## Screening of crystals that contain selenium with respect to minimum direct gap

For a set of 10 crystals that contain selenium, a candidate with a minimum direct gap of 1.8 eV, within 0.1 eV, was sought. The calculations were performed with VASP 6.6.1 and rVV10, one candidate at a time. All calculations were performed on geometries previously relaxed with PBE. The following table gives the known mean atomic mass for each candidate.

| candidate | structure | mean atomic mass (u) |
|---|---|---|
| GaHgSe2 | I-42m | 107.1 |
| NaLi2ZrCuSe4 | P-42m | 56.4 |
| Sc2GeTe2Se2 | Imm2 | 82.2 |
| NaLi2TiCuSe4 | P-42m | 51.6 |
| Sc2GeTe3Se | Imm2 | 89.2 |
| Sr2Zr2Se5O | Amm2 | 76.9 |
| PbSe | rock salt | 143.1 |
| LaCuSeO | P4/nmm | 74.4 |
| Ge3PbSe2S2 | Imm2 | 80.9 |
| NaLi2HfCuSe4 | P-42m | 66.1 |

Among crystals that contain selenium, a higher mean atomic mass has been found in earlier results to go mostly with a smaller minimum direct gap, and the selection was guided accordingly.

The search was started with Ge3PbSe2S2, giving 0.5 eV.

This result is too low, so a crystal with a lower mean atomic mass was chosen next: NaLi2TiCuSe4, whose mean atomic mass is 51.6 u. It gave 1.8 eV.

Since this result lies within the tolerance, the search was concluded with this crystal.